**Finding a target band gap among crystals that contain aluminium**

Among 9 crystals that contain aluminium, I searched for the one whose band gap is 1.5 eV, with a tolerance of 0.1 eV. I calculated the band gap for each candidate in turn using r2SCAN in the unnamed plane-wave code. From earlier calculations, I already knew the mean nearest-neighbour distance of each candidate. These values are listed here:

| candidate | mean nearest-neighbour distance (Å) |
|---|---|
| AlInCdO4 (R3m) | 1.993 |
| AlGaIn2Sn8P4 (P-6m2) | 2.812 |
| AlGa2As3 (Imm2) | 2.454 |
| AlGa2InAs4 (P-42m) | 2.487 |
| Lu2AlSi2 (Immm) | 2.632 |
| ScAlGa4In2S12 (P1) | 2.366 |
| ScAl2BiO6 (R32) | 1.955 |
| GaAlSb2 (Pmn2_1) | 2.659 |
| Al3InBAs5 (R3m) | 2.368 |

Among crystals that contain aluminium, a larger mean nearest-neighbour distance mostly goes with a smaller band gap, according to earlier results. This helped me decide which candidate to try.

I began the search with Al3InBAs5 and obtained 0.0 eV. To bring the result up, I went to ScAl2BiO6, which has a smaller mean nearest-neighbour distance (1.955 Å). Its result was 3.0 eV. The value was too high. I therefore picked ScAlGa4In2S12, with a larger mean nearest-neighbour distance of 2.366 Å, and got 1.3 eV. Since the result was below the target, I moved to a smaller mean nearest-neighbour distance and tried AlInCdO4 (1.993 Å), which gave 1.6 eV. This crystal matches the target of 1.5 eV within the tolerance, which ended my search.